Locating the pressure at which Ga2BAs3 (P3m1) attains a given density

At what pressure does the density of Ga2BAs3 (P3m1) reach 5.122 g/cm³, within 0.005 g/cm³? We answer this with PBE calculations in VASP. Runs are limited to 0, 0.5, 1 and 1.5 GPa, and no intermediate settings are available.

We begin at 0 GPa, which gives 5.085 g/cm³. So far the value is too low. It is known that pressure raises the density. The search therefore moves to 0.5 GPa, which gives 5.120 g/cm³. The result is within the tolerance of the target value, so no further runs are needed.